## Finding a crystal with a given minimum direct gap among crystals of space group Cm that contain sulfur

The aim is to find a crystal among 11 crystals of space group Cm that contain sulfur whose minimum direct gap is 1.71 eV, accurate to 0.04 eV. Candidates are run one at a time with r2SCAN+D3(BJ) in the unnamed plane-wave code. We already have the mean nearest-neighbour distances of all the candidates from earlier work:

| candidate | mean nearest-neighbour distance (Å) |
|---|---|
| NbReMoS6 | 2.40 |
| Mo3TeSeS4 | 2.44 |
| Ga4Se3S | 2.41 |
| Nb2SeS3Br4 | 2.43 |
| Sn4Se5S3 | 2.64 |
| WMoTe2S2 | 2.50 |
| WMo3Se6S2 | 2.46 |
| TiSn3SeS7 | 2.50 |
| In3TeSeS | 2.63 |
| Ga2SeS | 2.38 |
| AlGa2Tl3Se3S3 | 2.50 |

The choice is guided by earlier results for crystals of space group Cm that contain sulfur, in which candidates with a larger mean nearest-neighbour distance mostly have a smaller minimum direct gap. Starting with In3TeSeS, the result is 0.91 eV. This is below the target, so we move to a crystal with a smaller mean nearest-neighbour distance, namely Mo3TeSeS4 (2.44 Å), which gives 1.50 eV. The value falls short of the target, which points to a smaller mean nearest-neighbour distance. The next candidate is Ga2SeS, with 2.38 Å, giving 1.71 eV. That matches the target of 1.71 eV, and the search stops after three runs.